Here the aim is to find, among 15 crystals of space group R-3m, one with a Debye temperature of 389.30 K, within 20.00 K. The calculations use LDA in CP2K 2026.2 and cover one candidate at a time.

The table below lists the mean nearest-neighbour distance of each candidate. These values come from earlier calculations.

```
candidate,mean nearest-neighbour distance (Å)
Sn2TeS,2.93
KScTe2,3.02
Ge2SeS,2.68
ZnPbSe2,2.74
Ca3ZnO4,2.28
Ge2TeS,2.75
ZnSiN2,1.97
GaIn3H12,1.83
CdPbSe2,2.86
GaAlN2,2.04
CsLaTe2,3.34
ZnGeTe2,2.85
Hg2SeS,2.74
ZnGeN2,2.06
Pb2TeS,2.99
```

For crystals of space group R-3m, a larger mean nearest-neighbour distance mostly goes with a lower Debye temperature. The search uses this as a guide.

The search starts with GaAlN2. It gives 901.85 K. This lies above the target. A crystal with a larger mean nearest-neighbour distance is tried next: KScTe2, at 3.02 Å. The result is 234.65 K. By a linear estimate, the target needs a mean nearest-neighbour distance of about 2.79 Å. Among the remaining crystals, Ge2TeS is closest (2.75 Å). It gives 346.56 K. A linear estimate from the last two results places the target near a mean nearest-neighbour distance of 2.65 Å. The closest remaining candidate is Ge2SeS (2.68 Å). It gives 386.18 K. So this crystal meets the target of 389.30 K. The search stops.